## Si (diamond): the share of Si replaced by Ge needed for a wanted density

Question: what share of Si replaced by Ge gives Si (diamond) a density of 2.7 g/cm³, within 0.1 g/cm³? The runs below use Tersoff as implemented in LAMMPS 22 Jul 2025. I can run calculations only at the following settings: 0, 12.5, 50 and 75 %.

The first run, at 75 %, gives 4.7 g/cm³. My first run used the setting at one end of the range, and its result came out too high. That leaves only settings on one side, so I ran 12.5 % next, which gives 2.7 g/cm³. This result lies within the tolerance of the target, and I stop after two runs.